The task is to find, among 13 crystals that contain tantalum, a crystal whose mean nearest-neighbour distance is 1.6005 Å to within 0.0300 Å. Candidates are computed one by one with PBEsol in Quantum ESPRESSO 7.5.

We already have the mean atomic mass for all candidates. These values are listed here.

| candidate | mean atomic mass (u) |
|---|---|
| TaHg3 (Cu3Au type) | 195.68 |
| Hf2TaSi3C6 (P3m1) | 57.85 |
| Ta2NbVC2N2 (P3m1) | 69.72 |
| LiTaSe2 (P6_3/mmc) | 86.46 |
| TaNbP2O10 (P4mm) | 35.41 |
| TaNb2Ru9 (P-3m1) | 106.37 |
| Ta3Nb2C5 (Cm) | 78.87 |
| NaTaO3 (Pnma) | 50.39 |
| Ta5SiB2 (I4/mcm) | 119.31 |
| Ta2O5 (C2/c) | 63.13 |
| TaB2 (P6/mmm) | 67.52 |
| Y2TaNbO8 (P-4m2) | 48.30 |
| LiTaS3 (Amm2) | 56.81 |

The choice is guided by what earlier results show for crystals that contain tantalum, namely that a higher mean atomic mass mostly comes with a larger mean nearest-neighbour distance.

1. For the first candidate, LiTaS3, the calculation gives 2.2913 Å.
2. That is too high, so next we take a crystal with a lower mean atomic mass: TaNbP2O10, whose mean atomic mass is 35.41 u. It gives 1.6061 Å.

This is the crystal we were looking for, and the search ends here.